We want to find the share of Bi replaced by Sb at which the density of InBi (P4/nmm) reaches 6.70 g/cm³, within 0.10 g/cm³. To answer this, we run HSE06 calculations in the unnamed code. For this question, results are available only for 0, 25, 50, 75 and 100 %.

Our starting point is 0 %. There the result is 8.78 g/cm³. Too high at the first, end-of-range setting. That leaves settings on one side only. The next, 50 %, gives 7.81 g/cm³. Since the last step went the right way without going far enough, we take 100 %, further along. It yields 6.77 g/cm³. With this, the target of 6.70 g/cm³ is met within the tolerance, and we stop.

All runs described above are summarised in the next table, in the order in which they were made.

| share replaced (%) | density (g/cm³) |
|---|---|
| 0 | 8.78 |
| 50 | 7.81 |
| 100 | 6.77 |